Target: a bulk modulus of 34.09 GPa, within 7.00 GPa, among 11 crystals with the rock-salt structure. Candidates are calculated one at a time with CHGNet 0.3.0 in the chgnet package. Earlier calculations give the following values of volume per atom for the candidates.

```
candidate  volume per atom (Å³)
SnSe                       27.8
LaN                        18.6
YSb                        30.0
YP                         22.9
PbTe                       35.5
LaBi                       36.4
LaP                        27.1
ZrN                        12.3
LaAs                       29.0
LaSb                       34.8
VN                          8.8
```

Earlier results for crystals with the rock-salt structure show that those with a larger volume per atom mostly have a lower bulk modulus. This guides the choice of candidates.

Candidate 1, LaP: bulk modulus 75.76 GPa. A candidate with a larger volume per atom should bring the value down. The next one is LaSb, whose volume per atom is 34.8 Å³, and it gives 33.36 GPa. This is the crystal that was sought. The search ends.